Consider 8 crystals of space group P6/mmm. Using PET-OMAD-S in UPET, we calculate the Debye temperature candidate by candidate until one reaches 153 K within 20 K.

Earlier calculations give the mean nearest-neighbour distance of each candidate, as listed in the table below.

```
candidate  mean nearest-neighbour distance (Å)
LaHg2                                     3.07
MgTi3B8                                   1.95
NaZn2                                     2.74
CdCu5                                     2.48
SrGa2Pt3                                  2.67
Hf3TiB8                                   2.01
Y3ZrB8                                    2.11
LaCu5                                     2.58
```

For crystals of space group P6/mmm, earlier results indicate that mean nearest-neighbour distance and Debye temperature mostly run against each other. A larger mean nearest-neighbour distance tends to mean a smaller value of Debye temperature, and we let this steer the search. We start with NaZn2, for which the calculation gives 258 K. Since the result is too high, we choose LaHg2, whose mean nearest-neighbour distance of 3.07 Å is larger. The calculation gives 166 K. This is the crystal we were looking for, and it took two runs to find it.